# Finding the biaxial strain in the (001) plane at which Mg2ZnCl6 (C2/m) has a given density

Exercise: at which biaxial strain in the (001) plane does the density of Mg2ZnCl6 (C2/m) reach 2.723 g/cm³, within 0.007 g/cm³? We answer this with calculations using MACE-MPA-0+D3(BJ) in MACE. Only the following settings can be computed: -2, -1, 0, +1 and +2 %.

First, a run at 0 %. This gives 2.788 g/cm³.
We have a value that is too high. It is known that stretching a crystal usually lowers its density. This points to +2 % as the next setting. That run gives 2.719 g/cm³.
That is within the tolerance, and no further run is needed.
The exact target of 2.723 g/cm³ would lie at about +1.88 %, by interpolation between the runs.